Using MACE with MACE-MPA-0, surface energy is calculated candidate by candidate to find which of 13 films with (010) faces that contain antimony reaches 0.40 J/m² within 0.02 J/m².

Previously calculated values of the mean nearest-neighbour distance for all candidates are collected in the table that follows.

```
candidate	crystal structure	film	mean nearest-neighbour distance (Å)
Sb4Te3Se3(010)	C2/m	6.2 Å	2.7252
Al3SbPN(010)	Cm	5.4 Å	2.0906
Sb4Te5Se(010)	Cm	4.2 Å	2.7523
Sn5Sb(010)	Cm	6.0 Å	3.0782
Al5SbAs3P(010)	Imm2	8.2 Å	2.4408
AlGa4SbAs4(010)	Cm	4.1 Å	2.4642
In2Ni3Sb2(010)	Cm	10.2 Å	2.5691
NaCdSb(010)	Pnma	11.8 Å	2.9820
AlIn4SbP4(010)	Cm	8.4 Å	2.5003
CoSbS(010)	Pmn2_1	9.7 Å	2.3234
FeSb2(010)	Pnnm	9.7 Å	2.5341
Al2GaSb3(010)	Imm2	6.6 Å	2.6568
Al3SbAsP(010)	Imm2	8.2 Å	2.4360
```

Earlier results for films with (010) faces that contain antimony indicate that those with a larger mean nearest-neighbour distance mostly have a lower surface energy, which is used to guide the search.

The calculation for In2Ni3Sb2(010) comes first and returns 0.86 J/m². Since the value is too high, Sn5Sb(010) is tried next, having a larger mean nearest-neighbour distance of 3.0782 Å. It yields 0.26 J/m². From a straight line through the two latest points, the target lies near a mean nearest-neighbour distance of 2.9594 Å. We calculate NaCdSb(010), at 2.9820 Å, and obtain 0.40 J/m². This identifies the crystal sought, which concludes the search.